**Matching a wanted electron affinity within films with (11-20) faces that contain oxygen**

We search 15 films with (11-20) faces that contain oxygen for an electron affinity of 3.307 eV, within 0.200 eV. Each candidate is calculated in turn with LDA in SIESTA. Before these calculations, the structures were relaxed with a different method, PBE.

For each candidate, the band gap is known from earlier work. The table collects these results.

| candidate | crystal structure | film | band gap (eV) |
|---|---|---|---|
| Y2Al2SO5(11-20) | – | 11 Å, S at the surface | 3.019 |
| HfAl2PbO6(11-20) | P-3m1 | 7.0 Å | 1.780 |
| InGaZnO4(11-20) | R3m | 5.0 Å | 1.093 |
| ZnSnO3(11-20) | R3c | 8.0 Å | 0.823 |
| MgGaInO4(11-20) | R3m | 5.1 Å | 1.376 |
| Y2Al2SeO5(11-20) | – | 11 Å, Se at the surface | 2.560 |
| YAlO3(11-20) | – | 11 Å, O at the surface | 3.953 |
| LiBiO3(11-20) | R-3c | 5.5 Å | 0.227 |
| LiTaO3(11-20) | R3c | 10.4 Å | 3.274 |
| MgO(11-20) | P6_3/mmc | 3.5 Å | 3.236 |
| KCaCO3F(11-20) | P-6m2 | 5.2 Å | 4.184 |
| Li2IrReO6(11-20) | R-3 | 5.1 Å | 0.328 |
| ScAlO3(11-20) | R3c | 10.2 Å | 3.764 |
| LiNbO3(11-20) | R3c | 5.2 Å | 3.425 |
| Li2NbBiO6(11-20) | R-3 | 10.5 Å | 0.688 |

The choice follows a trend seen in earlier results for films with (11-20) faces that contain oxygen. Those with a larger band gap mostly have a smaller electron affinity.

First comes Y2Al2SO5(11-20). Its result is 4.352 eV. The value exceeds the target. A larger band gap is called for. YAlO3(11-20) has 3.953 eV and gives 2.769 eV. The last two results suggest, on a straight line, a band gap of about 3.636 eV. So ScAlO3(11-20) comes next, with 3.764 eV. It gives 3.203 eV. This is the crystal that was sought.